The question was at which pressure the lattice parameter a of Mn2NiAuSb2 (R3m) reached 4.219 Å, within 0.005 Å. We answered it with PBEsol calculations in the unnamed plane-wave code. Runs were possible only at 0, 2, 4, 6 and 8 GPa.

At 0 GPa, the first run gave 4.281 Å.

The current value was too high. The next step followed from the fact that pressure usually shortens the lattice parameters. We chose 4 GPa. It gave 4.229 Å.

We had moved the right way, though not enough. A run at 6 GPa gave 4.205 Å.

No setting met the tolerance. The target of 4.219 Å lay between the results of two neighbouring settings, 4 GPa and 6 GPa. Of the two, 4 GPa came closer, with 4.229 Å. Joining the two results by a straight line gave about 4.8 GPa for the target.